**Picking a crystal with a given mean nearest-neighbour distance from crystals of two elements**

The question here is which of 11 crystals of two elements has a mean nearest-neighbour distance of 2.853 Å, within 0.040 Å. We calculate the mean nearest-neighbour distance for one candidate at a time with PET-MAD-S 1.6 in UPET.

Known mean atomic mass of the candidates:

| candidate | structure | mean atomic mass (u) |
|---|---|---|
| TaAl3 | P4/mmm | 65 |
| PtSb2 | Pa-3 | 146 |
| HfSi2 | Fddd | 78 |
| MgS | wurtzite | 28 |
| Ni2Ge | P6_3/mmc | 63 |
| InAs | rock salt | 95 |
| GeO2 | I-42d | 35 |
| Ge7C | P-43m | 65 |
| Zn5Ga | P-6m2 | 66 |
| SiO2 | P2_1 | 20 |
| PdSb2 | Pa-3 | 117 |

Earlier results for crystals of two elements show that those with a higher mean atomic mass mostly have a larger mean nearest-neighbour distance. We use that to pick the next candidate.

Starting with HfSi2, we get 2.631 Å.

Too low, so the next candidate should have a higher mean atomic mass. We take InAs (95 u) and get 2.843 Å.

This is close enough to the target of 2.853 Å, so the search ends with this crystal after two runs.